## Finding the biaxial strain in the (001) plane that gives GaInAs2 (P-4m2) a target minimum direct gap

The question is at which biaxial strain in the (001) plane the minimum direct gap of GaInAs2 (P-4m2) reaches 1.610 eV, within 0.004 eV. I answered it with r2SCAN0 calculations in VASP. All geometries had been relaxed with PBEsol before I ran these calculations. My runs are limited to -1, -0.5, 0, +0.5 and +1 %, with nothing in between.

At 0 % the first calculation gives 1.588 eV. That is too low, and one run doesn't tell me which way to go, so I made a second run at +1 %. It gives 1.543 eV. Linearly, the last two runs point to about −0.49 %. I used −0.5 %, the nearest available setting, which comes out at 1.608 eV. That meets the target within the tolerance, after three runs.

For reference, this is the full list of runs, in the order they were done.

| strain (%) | minimum direct gap (eV) |
|---|---|
| 0 | 1.588 |
| 1 | 1.543 |
| −0.5 | 1.608 |